At which biaxial strain in the (001) plane does the volume per atom of NiGe (Pnma) reach 13.330 Å³, to within 0.020 Å³? Calculations with PBEsol in VASP 6.6.1 answer this. The choice is restricted to -1, 0, +1 and +2 %.

Starting at 0 %, the value comes out at 13.116 Å³. The value so far is too low. Since stretching a crystal usually gives it more volume, the next setting is +2 %, on the side this points to. It gives 13.340 Å³. This lies close enough to the target of 13.330 Å³, and the search stops after two runs. By interpolation, the setting for exactly 13.330 Å³ is about +1.91 %.